We search 11 crystals that contain antimony for a transverse speed of sound of 1.939 km/s, within 0.050 km/s, using r2SCAN+rVV10 calculations in VASP, one candidate after another.

For each candidate, the mean nearest-neighbour distance was obtained in earlier calculations. The values are collected here.

```
candidate,structure,mean nearest-neighbour distance (Å)
Al2In2SbP3,Pm,2.47
TaFeSb,half-Heusler,2.56
YSb,rock salt,3.10
GaIn3Sb4,P-43m,2.73
GaSb,zinc blende,2.65
InBSbP,R3m,2.19
InSb,wurtzite,2.82
NiSb2O6,P-31m,2.01
AlGa2SbP2,P3m1,2.40
InAlSb2,P-4m2,2.72
RuSb2,Pnnm,2.64
```

Earlier results for crystals that contain antimony show that those with a larger mean nearest-neighbour distance mostly have a lower transverse speed of sound, and this guides the choice.

The first candidate is GaSb, with a transverse speed of sound of 2.375 km/s.

Since the result is too high, we pick a crystal with a larger mean nearest-neighbour distance, namely InSb (2.82 Å), and get 1.966 km/s.

That is within the tolerance, so this crystal is the answer, found after two runs.